# Search among films that contain arsenic for a target electron affinity

This search looked for an electron affinity of 4.91 eV, within 0.04 eV, among 16 films that contain arsenic. The electron affinity was computed candidate by candidate with PBE+D3(BJ) in GPAW 26.7.0. All structures were taken from prior relaxations with PBEsol.

Values of band gap for all candidates were available from earlier calculations and are tabulated below.

| candidate | crystal structure | film | band gap (eV) |
|---|---|---|---|
| AlInAsP(11-20) | R3m | 12.2 Å | 1.05 |
| AlGa4InAs2P4(010) | Cm | 17.8 Å | 0.82 |
| GaAlAs2(11-20) | R3m | 10.0 Å | 0.75 |
| In2SbAs(11-20) | R3m | 8.9 Å | 0.84 |
| In3As2P(11-20) | P3m1 | 8.5 Å | 1.11 |
| AlGa2As2P(11-20) | P3m1 | 5.9 Å | 0.31 |
| AlGa2SbAs2(11-20) | P3m1 | 8.2 Å | 0.84 |
| GaIn2AsN2(11-20) | P3m1 | 3.6 Å | 1.60 |
| Ga2SbAs(11-20) | R3m | 10.4 Å | 0.51 |
| AlInSbAs(11-20) | R3m | 8.6 Å | 0.90 |
| Si15As2N18(0001) | – | 7 Å, As at the surface | 1.18 |
| GaInAsN(11-20) | P3m1 | 3.7 Å | 1.98 |
| Al2InAsP2(100) | Imm2 | 8.0 Å | 1.30 |
| Cd2AsBr(11-20) | P3m1 | 8.3 Å | 0.39 |
| AlIn4Sb3As2(010) | Cm | 8.9 Å | 0.96 |
| MgGeAs2(010) | Pna2_1 | 12.6 Å | 1.09 |

The search drew on earlier results for films that contain arsenic, in which a larger band gap mostly coincided with a smaller electron affinity.

The search began with GaAlAs2(11-20), which gave 4.37 eV.

Since the value fell short of the target, AlGa2As2P(11-20) was chosen for its smaller band gap of 0.31 eV. Its result was 4.93 eV.

This was the crystal sought, and the search for 4.91 eV ended after two runs.